## Finding the biaxial strain in the (111) plane that gives Si (diamond) the wanted density

At which biaxial strain in the (111) plane does the density of Si (diamond) reach 2.32 g/cm³, within 0.01 g/cm³? To answer this, we ran PBE calculations in CP2K. Keep in mind that results exist only at -2, -1, 0, +1 and +2 %.

At −2 %, the first result is 2.36 g/cm³. So far the result is too high. We know that stretching a crystal usually lowers its density, so the search moves to 0 %. That run gives 2.29 g/cm³.

From the last two runs, a linear estimate gives roughly −0.9 %. The next run is at −1 %, the nearest available, and gives 2.32 g/cm³. That counts as a match for the target, and the search ends here after three runs.